### Finding the biaxial strain in the (10-10) plane at which ScFeGe (P-62m) reaches a target in-plane stress

This section asks which biaxial strain in the (10-10) plane gives ScFeGe (P-62m) an in-plane stress of -0.658 GPa, within 0.100 GPa, and answers it with PBE calculations in VASP. Calculations can be done at -1, -0.5, +0.5 and +1 % and at no other setting.

The first value, obtained at -1 %, is -1.325 GPa.

It is known that more stretching needs more tensile stress. With the current value too low, the search continues at +0.5 %, which yields 0.784 GPa.

The last two runs, joined by a straight line, point to about -0.53 %. At -0.5 %, the nearest setting available, the result is -0.601 GPa.

With this value the target of -0.658 GPa is met, and no further run is needed.